This search examines 12 crystals of space group P4mm for a Young's modulus of 127.6 GPa, with a tolerance of 5.0 GPa. Each candidate is calculated individually with SevenNet-0, using SevenNet. Earlier calculations provide the mean nearest-neighbour distance for every candidate, as given in the following table.

```
candidate   mean nearest-neighbour distance (Å)
TiVCr2C2                                   1.95
Co2Ni3Pt3                                  2.50
TiTaCr2C2                                  1.96
TaAlCoNi                                   2.50
TiAlCoCu                                   2.52
BaSrZrNbO6                                 2.24
Ca2Al3As3                                  2.78
ZrHfIr6B                                   2.39
ScTaMnCo                                   2.63
Mn2Co3Ni3                                  2.49
TiNbCr2C2                                  1.95
Ba2TiPbO6                                  2.16
```

For crystals of space group P4mm, earlier results indicate that the Young's modulus is mostly lower where the mean nearest-neighbour distance is larger. This trend is used to choose the next candidate.

The search begins with TiVCr2C2, which gives 189.3 GPa. The value is above the target. A larger mean nearest-neighbour distance is therefore sought, and BaSrZrNbO6 (2.24 Å) is calculated next, giving 184.7 GPa. This is too high, so a crystal with a larger mean nearest-neighbour distance is taken next. The choice is Co2Ni3Pt3, with a mean nearest-neighbour distance of 2.50 Å, and it gives 126.5 GPa. This result matches the target within the tolerance, so the crystal is the one being looked for. The search required three runs.